I ask which of 10 crystals of space group Pmmm has a maximum atomic spin moment of 2.904 μB, within 0.100 μB, and calculate the maximum atomic spin moment for one candidate at a time with PBEsol in Quantum ESPRESSO 7.5.

The following table collects the mean nearest-neighbour distances of the candidates, taken from earlier calculations.

```json
[
  {"candidate": "MnFe2Ni3", "mean nearest-neighbour distance (Å)": 2.4549},
  {"candidate": "MnFePt2", "mean nearest-neighbour distance (Å)": 2.6544},
  {"candidate": "MnNiPtRu", "mean nearest-neighbour distance (Å)": 2.5793},
  {"candidate": "Mn2FeNi3", "mean nearest-neighbour distance (Å)": 2.4828},
  {"candidate": "SrCaTiRuO6", "mean nearest-neighbour distance (Å)": 2.0804},
  {"candidate": "Fe2CoNi4Pt", "mean nearest-neighbour distance (Å)": 2.4659},
  {"candidate": "FeCoNiPt", "mean nearest-neighbour distance (Å)": 2.5443},
  {"candidate": "Ti2NbVS8", "mean nearest-neighbour distance (Å)": 2.3426},
  {"candidate": "Mn4AlGa3", "mean nearest-neighbour distance (Å)": 2.5971},
  {"candidate": "MnFeCoPd", "mean nearest-neighbour distance (Å)": 2.5349}
]
```

The choice is guided by a trend seen earlier for crystals of space group Pmmm. Where the mean nearest-neighbour distance is larger, the maximum atomic spin moment is mostly larger as well.

1. For SrCaTiRuO6, the first candidate, the result is 0.069 μB.
2. Too low. I therefore pick Fe2CoNi4Pt, whose mean nearest-neighbour distance is larger at 2.4659 Å, and obtain 2.854 μB.

With this result the crystal matches the target, and I stop.